Among 11 crystals of four elements, one with a volume per atom of 15.6 Å³ (tolerance 0.5 Å³) is sought. Each candidate is calculated in turn at the PBE level in VASP.

Known values of the mean atomic mass for all candidates are given in the following table.

| candidate | mean atomic mass (u) |
|---|---|
| HfCr2CN2 (I4/mmm) | 53.8 |
| Zn5PbTe5Se (P3m1) | 104.3 |
| YScAlN3 (Imm2) | 33.8 |
| ZrHfMoN3 (P3m1) | 67.9 |
| ZrTi2SnO8 (Imm2) | 36.1 |
| PrV2SbC (Cmcm) | 75.3 |
| BaTiInSi2 (Cmmm) | 71.2 |
| NdCr2BAs (Cmcm) | 66.8 |
| ZnCdNiO3 (Imm2) | 47.4 |
| MgV2GeO8 (Amm2) | 27.2 |
| KLaNb2O6 (P4/mmm) | 46.0 |

Earlier results for crystals of four elements show that those with a higher mean atomic mass mostly have a larger volume per atom. This guides the choice of candidates.

First run: ZrTi2SnO8, with a volume per atom of 11.8 Å³. Below target. Next is ZnCdNiO3, with a higher mean atomic mass (47.4 u). Result: 13.5 Å³. Fitting a straight line to the last two points, the target corresponds to a mean atomic mass near 61.4 u. NdCr2BAs, at 66.8 u, is the nearest candidate left and yields 15.6 Å³. With this result the target of 15.6 Å³ is met. This is the crystal sought.